Finding the strain along [010] under uniaxial stress that gives Al2GaSb3 (Imm2) the wanted volume per atom

Question: which strain along [010] under uniaxial stress brings the volume per atom of Al2GaSb3 (Imm2) to 29.63 Å³, within 0.03 Å³? We use MACE-MPA-0 calculations in MACE to find out. The available settings are -2, -1, 0, +1 and +2 %. No other values can be used.

The search starts at -1 %, with a result of 29.75 Å³. The current value is too high. Because stretching a crystal usually gives it more volume, the next setting is -2 %. This run gives 29.61 Å³. The result is within the tolerance. The search is done. By interpolation between the runs, the value 29.63 Å³ lies at about -1.86 %.